# Density of ZnCu (CsCl type) as a function of pressure

Target: density of ZnCu (CsCl type) equal to 8.89 g/cm³ (tolerance 0.03 g/cm³). Varied: pressure. Method: PBE+D3, CP2K. The data set contains runs at 0, 4, 8 and 12 GPa and at no other settings.

Run 1: 8 GPa, result 9.09 g/cm³. Value so far: too high. Physically, pressure raises the density. The search therefore moves to 4 GPa, with the result 8.87 g/cm³. That lies within the tolerance, so no further runs are made. Interpolating between the calculated points gives about 4.36 GPa for exactly 8.89 g/cm³.